At what share of Te replaced by Se does Cd3HgTe3S (R3m) have a lattice parameter a of 8.6243 Å, to within 0.0200 Å? I find out with calculations in LAMMPS, using Stillinger-Weber. I can only run calculations at the following settings: 0, 33.3, 66.7 and 100 %.

I start at 33.3 % and obtain 8.7954 Å.

This lies too high, but from one point I cannot tell which way the setting should move. A second run at 66.7 % gives 8.6345 Å. So 66.7 % is the answer, with 8.6345 Å, reached in two runs.